Adjustment of biaxial strain in the (001) plane to reach a prescribed mean nearest-neighbour distance for LiMg2Pt (Heusler)

At which biaxial strain in the (001) plane does the mean nearest-neighbour distance of LiMg2Pt (Heusler) come to 2.763 Å, within 0.001 Å? This is answered by PBEsol calculations carried out in GPAW 26.7.0. Calculations can be carried out only at -1, -0.5, 0, +0.5 and +1 %.

A first run is made at 0 %, giving 2.760 Å. It is known that stretching a crystal usually moves its atoms apart. With the current value too low, +0.5 % was therefore chosen next, and 2.763 Å was obtained. The target of 2.763 Å is thus met within the tolerance, and the search is concluded after two runs.